### Adjusting biaxial strain in the (010) plane to bring Ni4CuAg7Sn4 (Pm) to a target density

Target for Ni4CuAg7Sn4 (Pm): a density of 9.48 g/cm³, within 0.02 g/cm³. I vary the biaxial strain in the (010) plane and calculate each setting with PBE in VASP. The settings available to me are -2, -1, 0, +1 and +2 %, and no others.

The first setting I try is 0 %. Result: 9.38 g/cm³. The last result is too low, and stretching a crystal usually lowers its density. I therefore chose -1 % as the next setting. Result: 9.47 g/cm³. Close enough to 9.48 g/cm³. I stop the search after two runs.